Suppose we need a crystal with a Young's modulus of 177.6 GPa, within 10.0 GPa, from a set of 10 crystals that contain yttrium. Calculations with PET-OMat-S in UPET are done for one candidate after another. For each candidate the volume per atom is already known from earlier calculations. These values are collected below.

| candidate | volume per atom (Å³) |
|---|---|
| YGaInP3 (C2/m) | 20.752 |
| Y3V3Tl2C2 (P-4m2) | 18.923 |
| YSc7N8 (C2/m) | 11.943 |
| Y3Sc4N7 (Cm) | 12.950 |
| Li2YB2C (I4/mmm) | 12.850 |
| YTl3 (Cu3Au type) | 27.313 |
| Y2TiCuO6 (P2_1/m) | 11.667 |
| YCoS3 (cubic perovskite) | 17.919 |
| LuY3Ni4Sb4 (P-43m) | 21.146 |
| YSc3AlInN6 (Cm) | 11.936 |

Earlier results help here. Among crystals that contain yttrium, those whose volume per atom is larger mostly have a Young's modulus that is lower, and this guides the choice.

A first calculation for YCoS3 yields a Young's modulus of 26.3 GPa.

That falls short, so a crystal with a smaller volume per atom is next. For Y2TiCuO6, with a volume per atom of 11.667 Å³, we find 172.6 GPa.

This is the crystal that was sought, so the search ends here.